Looking through crystals of space group P4_2/mnm for a set value of formation energy

Which of these 11 crystals of space group P4_2/mnm comes to a formation energy of -1.73 eV/atom within 0.09 eV/atom? Candidates are taken one at a time, with PBEsol calculations in Quantum ESPRESSO.

From earlier work, the volume per atom of each candidate is as follows.

\begin{tabular}{lr}
\hline
candidate & volume per atom (Å³) \\
\hline
SnO2 & 12.241 \\
V2MoS6 & 17.158 \\
Ta2ZnO6 & 11.447 \\
MgNb2O6 & 11.371 \\
GeO2 & 9.394 \\
In3Fe & 20.331 \\
ZnO & 12.328 \\
SiO2 & 7.856 \\
NbO2 & 11.648 \\
Ta2MnO6 & 11.616 \\
GaN & 11.918 \\
\hline
\end{tabular}

The choice is steered by earlier results for crystals of space group P4_2/mnm, in which volume per atom and formation energy mostly rise together, a larger volume per atom going with a higher formation energy.

First up is MgNb2O6, which gives -2.79 eV/atom. That is too low, so a crystal with a larger volume per atom is next: ZnO, whose volume per atom is 12.328 Å³. It gives -1.44 eV/atom. The last two results, joined by a straight line, point to a volume per atom of about 12.122 Å³. Running SnO2 (12.241 Å³), the nearest remaining, gives -1.75 eV/atom. That is the one. Three runs in all.